We calculate the transverse speed of sound of 12 crystals that contain zinc one by one with PET-OMAD-S in UPET 0.3.1 until one reaches 5.1 km/s within 0.1 km/s. The table below lists the mean atomic mass of each candidate, which is already known.

\begin{tabular}{lrr}
\hline
candidate & structure & mean atomic mass (u) \\
\hline
Mg2Zn2CdS5 & I-4m2 & 45 \\
MgZnAu2Pt8 & Cm & 170 \\
HgZnTe2 & P-4m2 & 130 \\
Mg3ZnO4 & P4/mmm & 25 \\
MgZn2O3 & P3m1 & 34 \\
Zn2SeS & R3m & 60 \\
ZnGeAs2 & I-42d & 72 \\
Ba2ZnTeO6 & Fm-3m & 56 \\
ZnCd2S3 & Imm2 & 64 \\
ZnIn4As4S & R3m & 86 \\
MgZnO2 & P-4m2 & 30 \\
ZnHgSe2 & R3m & 106 \\
\hline
\end{tabular}

Earlier results for crystals that contain zinc show that those with a higher mean atomic mass mostly have a lower transverse speed of sound, and this guides the choice.

Our first calculation, for ZnIn4As4S, yields a transverse speed of sound of 2.1 km/s.

We are below the target and move to a lower mean atomic mass: Mg3ZnO4, at 25 u, yields 5.1 km/s.

With this result the crystal matches 5.1 km/s, and the search stops after two runs.